Search among 14 crystals that contain tin for a band gap of 3.1 eV within 0.1 eV, calculating one candidate at a time with PBE in GPAW 26.7.0. Before these runs, each structure was relaxed with LDA. Each candidate with its known mean atomic mass:

```
candidate,mean atomic mass (u)
In2Cd3SnO8 (Cm),58.11
SiSn3S8 (R-3m),53.39
SnAs2O7 (P2_1/c),38.05
Sr6SnPbO2 (P4/mmm),88.36
MgSnO3 (R-3),38.20
Zr3Ag3Sn2 (P4mm),104.34
NbSnPb2O6 (P4/mmm),72.20
GeSnN2 (Ima2),54.84
GaInCd3SnO8 (Cm),54.89
Pd2GeSn (Pmn2_1),101.05
K2Sn2O3 (R-3m),51.94
SiGeSn2 (Pmm2),84.53
Rb2Sn2O3 (R-3m),65.19
ZrSnS4 (Imma),56.36
```

The choice is guided by earlier results for crystals that contain tin: where the mean atomic mass is higher, the band gap is mostly smaller.

The first candidate, SiGeSn2, gives 0.0 eV. The value lies below the target, and a candidate with a lower mean atomic mass is taken: MgSnO3 (38.20 u), which gives 3.1 eV. This crystal lies within tolerance of the target, and the search is complete.